Using tblite with GFN1-xTB, candidates from 13 crystals of space group P3m1 are calculated one by one until one has an elastic constant C11 of 75.8 GPa within 10.0 GPa.

Listed below is the mean nearest-neighbour distance for each candidate, taken from earlier calculations.

| candidate | mean nearest-neighbour distance (Å) |
|---|---|
| GaB3As2N2 | 1.8574 |
| TiSi4C5 | 1.9233 |
| Ga2InP3 | 2.4433 |
| Ge5Sn2C | 2.3826 |
| GeSn | 2.5771 |
| TaW2MoS8 | 2.4324 |
| W2Mo2SeS7 | 2.4417 |
| GaInAsP | 2.4776 |
| Si2Ge4SnPb | 2.5115 |
| Si2Sn | 2.4895 |
| TaSi3Ge3C | 2.2384 |
| TaSi5C6 | 1.9385 |
| Si2Ge3Sn | 2.4790 |

Earlier results for crystals of space group P3m1 show that those with a larger mean nearest-neighbour distance mostly have a lower elastic constant C11. This guides the choice.

First up: W2Mo2SeS7, with an elastic constant C11 of 175.6 GPa.

Since the result exceeds the target, GeSn follows, with a larger mean nearest-neighbour distance of 2.5771 Å, and yields 69.2 GPa.

This is the crystal that was looked for. It meets 75.8 GPa, and the search needed two runs.